# Finding the thickness of a film with (110) faces that gives CdSe (zinc blende) a chosen band gap

At which thickness of a film with (110) faces does the band gap of CdSe (zinc blende) come to 2.137 eV, within 0.050 eV? Calculations with HSE06@PBE in GPAW answer this. All calculations start from structures that had already been relaxed with PBEsol. Runs are available only at the following settings: 4.3, 8.6, 12.9 and 17.2 Å.

A first run at 17.2 Å yields 1.772 eV. A first run at the edge of the range gave too low a value. There is nothing further out to try, so the search moves inward to 12.9 Å, which yields 1.916 eV. The last step went the right way but not far enough, so the next run goes further, to 8.6 Å. It gives 2.155 eV. That falls within the tolerance, which completes the search in three runs.